Finding the biaxial strain in the (0001) plane that gives Ga3InO6 (R3) the volume per atom we want

To find the biaxial strain in the (0001) plane at which the volume per atom of Ga3InO6 (R3) comes to 10.312 Å³ (within 0.020 Å³), I did a series of PBEsol calculations with VASP. Keep in mind that the calculations can only be done at -2, -1, 0, +1 and +2 %.

The run at 0 % came first, with 10.430 Å³.

With the current value too high, and given that stretching a crystal usually gives it more volume, the sensible next step was −1 %. It produced 10.306 Å³.

The target is met at −1 %, with 10.306 Å³, and the search took two runs.